Which of 10 crystals that contain cobalt comes to a mean nearest-neighbour distance of 2.467 Å, within 0.008 Å, is found by calculating the candidates one after another with PBE in Quantum ESPRESSO.

The following table shows the mean atomic mass of each candidate, a property available before the search begins.

| candidate | structure | mean atomic mass (u) |
|---|---|---|
| Hf3CoRu2As3 | Amm2 | 113.5 |
| CoNi3Si3Ge | Pm | 49.0 |
| Co2NiW3 | P-3m1 | 121.3 |
| Ti2TaCo3Ge3 | Amm2 | 74.6 |
| Ti2Co3Si3Ge | Amm2 | 47.7 |
| Co2PtRuSi8 | R3m | 53.2 |
| CoMo2 | fluorite | 83.6 |
| CoNiSiGe | Pmc2_1 | 54.6 |
| Fe3Co2Ni | P-3m1 | 57.3 |
| CoSbS | Pmn2_1 | 70.9 |

In earlier results for crystals that contain cobalt, the mean atomic mass and the mean nearest-neighbour distance have mostly risen together, so that a higher mean atomic mass meant a larger mean nearest-neighbour distance. The search follows this trend. First in line is CoSbS, with a result of 2.353 Å. Since the value falls short, the search moves to Co2NiW3, whose mean atomic mass of 121.3 u is higher. It gives 2.496 Å. Joining the last two results with a straight line points to a mean atomic mass near 111.1 u. The closest remaining candidate is Hf3CoRu2As3, at 113.5 u, which yields 2.544 Å. Contrary to what the mean atomic mass suggested, Hf3CoRu2As3 takes the result further from the target. The rule of thumb has its limits, and we carry on. To bring the value down toward the target, we take CoMo2, with a lower mean atomic mass of 83.6 u. Its result is 2.480 Å. A linear estimate from the two latest results suggests a mean atomic mass of roughly 77.5 u. Among those not yet tried, Ti2TaCo3Ge3 is nearest, with 74.6 u. Its result is 2.465 Å. This result is within the tolerance, and so this crystal is the answer to the search.